# Dependence of the lattice parameter a of LaScO3 (P3m1) on the pressure

The question is at which pressure the lattice parameter a of LaScO3 (P3m1) reaches 3.637 Å, within 0.004 Å. Calculations with PBEsol in GPAW 26.7.0 provide the answer. Only the settings 0, 4, 8 and 16 GPa can be examined, as the runs are restricted to these values.

The first calculation, at 0 GPa, gives 3.680 Å. It is known that pressure usually shortens the lattice parameters. As the result so far was too high, the search continued with 4 GPa, yielding 3.658 Å.

A linear estimate based on the two most recent runs places the target near 7.8 GPa, so the next calculation is made at 8 GPa, the closest available setting. It yields 3.638 Å. This lies within the tolerance, and the search ended there.